## Matching a target volume per atom within a set of crystals that contain silicon

Calculations with PBEsol in ABINIT, performed for one candidate at a time, were used to find which of 14 crystals that contain silicon has a volume per atom of 15.26 Å³, within 0.50 Å³.

The mean atomic mass of each candidate is already known and listed below.

| candidate | mean atomic mass (u) |
|---|---|
| Ti2SiGeO8 (Imm2) | 27 |
| Hf2SiSnO8 (I-4m2) | 53 |
| SiC (rock salt) | 20 |
| Si3SnO8 (Pmmm) | 28 |
| Ga2Si2O7 (C2/m) | 28 |
| HfSi3C4 (P3m1) | 39 |
| CaSi2 (CdI2 type) | 32 |
| TaSiSnC (Pmm2) | 85 |
| Cs2SiI3Cl3 (R3m) | 87 |
| IrSi (P2_13) | 110 |
| Li4Ti2SiGeO10 (P-4m2) | 21 |
| CaSi2 (R-3m) | 32 |
| ZrMoSi3Ge (Amm2) | 57 |
| Si2GeSnO8 (C2) | 31 |

Guided by earlier results for crystals that contain silicon, candidates were chosen on the basis that a higher mean atomic mass mostly goes with a larger volume per atom among them.

For Hf2SiSnO8, the first candidate, the calculated volume per atom is 11.84 Å³. The result falls short of the target. Moving to a higher mean atomic mass, we calculated ZrMoSi3Ge (57 u) and obtained 15.06 Å³. No other candidates were needed, because this crystal meets the target of 15.26 Å³ within the tolerance.